Goal: find, among 10 crystals of three elements, a crystal whose Young's modulus is 77 GPa give or take 8 GPa. Method: CHGNet 0.3.0, code: the chgnet package, one crystal per run.

Earlier calculations give the volume per atom for each candidate, as listed below.

| candidate | structure | volume per atom (Å³) |
|---|---|---|
| Mg3CdO4 | Pm | 13.457 |
| MoTeS | F-43m | 22.405 |
| MnIn2F4 | I4/mmm | 17.674 |
| SrRuO3 | cubic perovskite | 12.640 |
| In2MoO6 | P4_2/mnm | 12.829 |
| MnGaCo2 | Heusler | 11.701 |
| TiTaO4 | R-3m | 10.018 |
| WSn3O8 | P2 | 13.197 |
| Ga4As3N | P-43m | 20.560 |
| WGeO5 | Pmma | 11.388 |

Earlier results tell us that for crystals of three elements, the Young's modulus is mostly lower when the volume per atom is larger. That guides the choice here.

First up is MoTeS, with a result of 9 GPa. The result is below the target. We move to a smaller volume per atom and pick MnIn2F4 (17.674 Å³), which gives 25 GPa. Too low. The next candidate is Mg3CdO4, with a smaller volume per atom of 13.457 Å³, and it gives 74 GPa. This is within the tolerance, so the search ends with this crystal after three runs.